At which pressure does the mean nearest-neighbour distance of Cu2O (Pn-3m) reach 1.8403 Å, within 0.0020 Å? We answer this with SevenNet-l3i5 calculations in SevenNet. Our setup supports runs at 0, 2, 4 and 6 GPa only.

A first run at 0 GPa returns 1.8532 Å. The current result is too high, and pressure usually brings the atoms closer together. The next run therefore uses 4 GPa and yields 1.8302 Å. A straight line through the last two runs reaches the target at about 2.2 GPa. The nearest available setting is 2 GPa, which gives 1.8415 Å. That is within the tolerance, which ends the search after three runs.

For reference, the following table lists the runs described above in chronological order.

| pressure (GPa) | mean nearest-neighbour distance (Å) |
|---|---|
| 0 | 1.8532 |
| 4 | 1.8302 |
| 2 | 1.8415 |